## Which pressure yields the wanted mean nearest-neighbour distance in SiGeO4 (C2/m)

Which pressure gives SiGeO4 (C2/m) a mean nearest-neighbour distance of 1.8358 Å? A deviation of up to 0.0007 Å is accepted. The mean nearest-neighbour distance is calculated with rigid-ion Morse in LAMMPS 22 Jul 2025. Only 0, 1.5, 3 and 6 GPa are open to calculation.

Start at 0 GPa. This gives 1.8389 Å. The value so far is too high. Since pressure usually brings the atoms closer together, the next setting is 3 GPa. It gives 1.8321 Å.

A linear estimate from the last two points gives about 1.4 GPa. We run the closest available setting, 1.5 GPa, and get 1.8356 Å. The target is 1.8358 Å, and this result lies within the tolerance. We stop here.